The goal is to find, among 9 crystals that contain aluminium, a crystal whose effective electron mass is 0.50 mₑ to within 0.01 mₑ. The effective electron mass was computed with r2SCAN in the unnamed code, candidate by candidate.

Here is the band gap for each candidate, taken from earlier calculations:

```
candidate      structure  band gap (eV)
Al2CuAgS4          I-42m          1.822
Sc2AlGaN4             Cm          1.411
Al3Ga2InSb4P2         C2          0.618
AlGaInN3              Cm          1.677
AlGaInAs3         C222_1          1.056
Al3BAsP3            Pmm2          1.092
Sc3AlIn2N6          P31m          2.038
Sr4AlSbO8           C2/m          3.492
YAlN2             P4/mmm          0.929
```

The earlier results for crystals that contain aluminium point to a trend: a larger band gap mostly goes along with a larger effective electron mass. That's what guides the choice here.

1. The first calculation is for Al2CuAgS4. It gives 0.25 mₑ.
2. Since the result is below the target, I picked a crystal with a larger band gap, Sr4AlSbO8 with 3.492 eV, and got 0.50 mₑ.

This crystal fits 0.50 mₑ, which means the search is over after two runs.